The aim is to find the biaxial strain in the (001) plane at which TiAl2 (Pmmn) has a volume per atom of 16.13 Å³, to within 0.04 Å³. The runs use r2SCAN in VASP 6.6.1. The choice is limited to -1.5, -0.75, 0, +0.75 and +1.5 %. Settings in between can't be run.

The first run, at −1.5 %, gives 16.02 Å³. The value so far is too low. Since stretching a crystal usually gives it more volume, the next setting to try is 0 %. It gives 16.37 Å³. The linear estimate from the last two runs is about −1.03 %. The closest available setting is −0.75 %, and it gives 16.20 Å³. No available setting hits 16.13 Å³. It lies between the results of the neighbouring settings −1.5 % and −0.75 %, and both miss the tolerance. Closest is −0.75 % at 16.20 Å³. By linear interpolation, the target would be reached at about −1.04 %.